### Tuning the band gap of ZnCd2Se3 (P3m1) through the biaxial strain in the (11-20) plane

The aim of this part of the work was to locate the biaxial strain in the (11-20) plane for which the band gap of ZnCd2Se3 (P3m1) equals 0.667 eV within a tolerance of 0.002 eV. The calculations were carried out with PBE in CP2K 2026.2. Prior to these calculations, the crystal structures were relaxed with PBEsol. Since runs are possible only at -1.5, -0.75, 0, +0.75 and +1.5 %, the answer is restricted to these values.

An initial calculation at 0 % yields 0.662 eV. The value is below the target, but a single point cannot reveal which way to move, so a further calculation at -1.5 % was performed. It gives 0.674 eV. A straight line through the last two results reaches the target at about -0.62 %. The nearest available setting is -0.75 %, which gives 0.668 eV. The result is thus within the tolerance, and the search concluded after three runs in total.